At which strain along [11-20] under uniaxial stress does the uniaxial stress of Co8RhRu (P3m1) reach -6.06 GPa, within 0.60 GPa? Answered by MACE-MPA-0 calculations in MACE. Runs are possible only at -2, -1, +1 and +2 %.

The first setting, +2 %, gives 5.20 GPa. Because more stretching needs more tensile stress and the current value is too high, -1 % is tried next. It gives -3.03 GPa. A straight line through the last two runs reaches the target near -2.1 %. The nearest available setting is -2 %, which gives -6.39 GPa. The target of -6.06 GPa is met within tolerance, so the search stops here.